We have 15 crystals of two elements and want the one whose cohesive energy is 3.566 eV/atom, within 0.100 eV/atom. Each candidate gets its own Hartree-Fock calculation in VASP 6.6.1, one after another. The starting point is a set of structures relaxed with r2SCAN+rVV10, a different method from the one behind these results. Each candidate's mean atomic mass is already available, as listed here:

```
candidate,structure,mean atomic mass (u)
CS2,rutile,25.38
BN,wurtzite,12.41
CdS,Cmcm,72.23
CO2,P4_2/mnm,14.67
BeC2,rutile,11.01
BN,P-6m2,12.41
BN,P6_3/mmc,12.41
MgS,Cmcm,28.18
BN,Fmm2,12.41
MoSe2,R3m,84.63
BN,zinc blende,12.41
CO2,Pbcn,14.67
PbS,P4/nmm,119.63
ZnS,Cmcm,48.72
PbO,P4/nmm,111.60
```

For crystals of two elements, earlier results show that the mean atomic mass and the cohesive energy mostly move in opposite directions, with a higher mean atomic mass going along with a lower cohesive energy, and that guides the search.

Beginning with CS2, we get a cohesive energy of 2.228 eV/atom. The value is too low. The next choice is therefore BeC2, which has a lower mean atomic mass of 11.01 u, and its result is 3.800 eV/atom. The result is too high, so a crystal with a higher mean atomic mass comes next: CO2 (P4_2/mnm), with a mean atomic mass of 14.67 u. It gives 3.534 eV/atom. That settles it: this crystal is the one we were looking for.